Selection of a crystal by maximum atomic spin moment from crystals that contain carbon

This search runs through 8 crystals that contain carbon one at a time, calculating the maximum atomic spin moment with rVV10 in the unnamed code, until one gives 0.79 μB within 0.02 μB. Earlier calculations give the volume per atom of each candidate:

| candidate | volume per atom (Å³) |
|---|---|
| Co2CCl2 (P-3m1) | 13.935 |
| TaVCN (Pmm2) | 10.359 |
| CoC2S2N2 (C2/m) | 15.293 |
| CuH12C4N20Cl2 (P4nc) | 10.095 |
| TiSi3SnC3 (P3m1) | 13.662 |
| FeC2S2N2 (P-1) | 15.618 |
| CuH12C4I2N20 (P4nc) | 12.258 |
| CuH12C4N20F2 (P4nc) | 9.072 |

Among crystals that contain carbon, a larger volume per atom has mostly gone with a larger maximum atomic spin moment in earlier results. The search uses this as a guide.

1. For TiSi3SnC3, the first candidate, the maximum atomic spin moment is 0.21 μB.
2. The value is too low. The candidate FeC2S2N2 has a larger volume per atom, 15.618 Å³, and its result is 1.57 μB.
3. A straight line through the last two results puts the target at a volume per atom of about 14.496 Å³. Of the remaining candidates, Co2CCl2 comes nearest (13.935 Å³) and gives 0.79 μB.

This matches 0.79 μB within the tolerance. The search ends here.